A substitution energy of 1.92 eV, within 0.10 eV, is the target for a search among 11 antimony-doped crystals. The calculations use PET-OMat-S in UPET 0.3.1, one candidate after another. The distance to the site's neighbours of each candidate is known from earlier calculations and is listed below.

| candidate | crystal structure | defect | mean distance to neighbours (Å) |
|---|---|---|---|
| Te5Se4 | P1 | Sb-doped, cell of 36 atoms | 2.9415 |
| CdSO4 | Pmn2_1 | Sb-doped, cell of 24 atoms | 2.4752 |
| Ti4Si3Ge | Fmmm | Sb-doped, cell of 32 atoms | 2.8869 |
| In2Pt | antifluorite | Sb-doped, cell of 24 atoms | 2.7650 |
| Si3Ge3N8 | Cc | Sb-doped, cell of 28 atoms | 2.0319 |
| ZnHgS2 | R3m | Sb-doped, cell of 28 atoms | 2.6753 |
| ZrHfGe2O8 | I-4 | Sb-doped, cell of 24 atoms | 2.0119 |
| Si2Ge3Sn | Imm2 | Sb-doped, +2.4% biaxial strain in the (001) plane, cell of 30 atoms | 2.7300 |
| Si2GeN4 | Cc | Sb-doped, cell of 28 atoms | 1.9900 |
| Ge2SiN4 | Imma | Sb-doped, cell of 28 atoms | 2.0731 |
| Si2Ge | P3m1 | Sb-doped, cell of 36 atoms | 2.5932 |

For antimony-doped crystals, earlier results link a larger distance to the site's neighbours to a lower substitution energy in most cases. The choice of the next candidate follows this trend. The search starts with Sb-doped Si2Ge, which gives 0.90 eV. The result is too low. A crystal with a smaller distance to the site's neighbours follows, Sb-doped Ge2SiN4 at 2.0731 Å, and gives 2.27 eV. This is too high, so the next candidate has a larger distance to the site's neighbours: Sb-doped CdSO4, at 2.4752 Å. It gives 2.01 eV. This is the crystal that was looked for, and the search stops here.